**Which strain along [010] under uniaxial stress brings MgCu2SiSe2S2 (Fmm2) to the wanted band gap?**

The task is to find the strain along [010] under uniaxial stress that brings the band gap of MgCu2SiSe2S2 (Fmm2) to 1.073 eV, within 0.007 eV. Calculations with SOGGA11 in VASP answer it. A relaxation with r2SCAN provides the crystal structures for these calculations. We restrict the search to 0, +1, +2 and +3 %, since the setup allows runs at these settings only.

We begin with a run at +2 %, which gives 1.022 eV. We are below the target, but one result cannot show the direction. A second run at +3 % gives 0.972 eV. By a linear estimate, the target lies at about +1.0 %. The run at +1 %, the nearest available setting, gives 1.069 eV. The result matches 1.073 eV within the tolerance, and the search stops after three runs.